We search among 12 crystals of space group P4/n for one with a formation energy of −0.6332 eV/atom within 0.1000 eV/atom, computing one candidate after the other with PBEsol in VASP. We start from the known mean atomic mass of all candidates:

```
candidate   mean atomic mass (u)
La2ReO5                     68.0
LaScAlBiO6                  51.6
Fe2CoNi2                    57.6
RbInH8N4                    18.9
RbGaH8N4                    15.7
VPO5                        23.1
MoSO6                       28.0
Sr5Br8Cl2                   76.5
CrMoO6                      30.5
Ca5Br8Cl2                   60.7
MoPO5                       29.6
RbAlH8N4                    12.6
```

For crystals of space group P4/n, earlier results link a higher mean atomic mass mostly to a lower formation energy. We pick candidates with this in mind.

The first candidate is MoSO6, and its formation energy comes out as −1.3584 eV/atom. The value lies below the target, so the next candidate has a lower mean atomic mass: RbAlH8N4 at 12.6 u, giving −0.5853 eV/atom. That matches the target −0.6332 eV/atom within the tolerance, and the search stops at this crystal after two runs.